# Setting the share of Si replaced by P so that Si3Sn (P2/m) has the required lattice parameter c

Find the share of Si replaced by P that brings the lattice parameter c of Si3Sn (P2/m) to 8.15 Å within 0.01 Å. Calculations use PBEsol in VASP. The available settings are 0, 4.17, 8.33 and 16.67 %. Runs cannot be performed anywhere else.

The first run, at 4.17 %, gives 8.07 Å. Too low, but the direction cannot be judged from one point. A second run at 0 % gives 8.05 Å. A straight line through the last two runs reaches the target at about 20.9 %. The nearest available setting is 16.67 %, which gives 8.24 Å. A linear estimate from the last two runs puts the target near 8.8 %. We take the closest setting, 8.33 %, and obtain 8.15 Å. The result agrees with the target of 8.15 Å within the tolerance, so no further runs are needed.

The table below lists every run described above, in the order in which it was carried out.

\begin{tabular}{lr}
\hline
share replaced (\%) & c (Å) \\
\hline
4.17 & 8.07 \\
0 & 8.05 \\
16.67 & 8.24 \\
8.33 & 8.15 \\
\hline
\end{tabular}